Among 9 sheets that contain chromium, you look for a maximum atomic spin moment of 2.741 μB, with a tolerance of 0.030 μB. The calculations run one by one in Quantum ESPRESSO with PBE. The table below lists the mean nearest-neighbour distance of each candidate, taken from earlier calculations.

| candidate | mean nearest-neighbour distance (Å) |
|---|---|
| TiCrSe3 | 2.538 |
| TiCrSeS2 | 2.414 |
| VCr3Br4O4 | 2.150 |
| CrSBr | 2.432 |
| VCrBr2O2 | 2.153 |
| Cr2Si2Te5S | 2.433 |
| CrBi2Te2S2 | 2.804 |
| CrMoSn2Te6 | 2.803 |
| NbCrS4 | 2.357 |

For sheets that contain chromium, previous calculations show that mean nearest-neighbour distance and maximum atomic spin moment mostly rise together. A larger mean nearest-neighbour distance thus points to a larger maximum atomic spin moment, and we choose accordingly. The first candidate is TiCrSe3, and its maximum atomic spin moment comes out as 2.886 μB. Since the value exceeds the target, Cr2Si2Te5S comes next, with a smaller mean nearest-neighbour distance of 2.433 Å. It gives 2.898 μB. The rule of thumb fails for Cr2Si2Te5S, whose result lies further from the target. Other factors besides the mean nearest-neighbour distance matter, and the search continues. To bring the value down, you take NbCrS4, with a smaller mean nearest-neighbour distance (2.357 Å), and obtain 0.862 μB. A straight line through the two latest results reaches the target at a mean nearest-neighbour distance of about 2.427 Å. The best match left is CrSBr (2.432 Å), and it yields 2.728 μB. The value is close enough to 2.741 μB, so this crystal is the answer.